We want to know the pressure at which NaMo6Se8 (R-3) has a lattice parameter a of 9.5831 Å, to within 0.0200 Å. The runs below were done with r2SCAN+rVV10 in VASP. Keep in mind that runs exist for 0, 2, 4 and 8 GPa only.

A first calculation at 2 GPa yields 9.4508 Å.
Given that the value is too low and that pressure usually shortens the lattice parameters, the appropriate next setting is 0 GPa. It yields 9.5901 Å.
With this result the target of 9.5831 Å is met, and the search ends.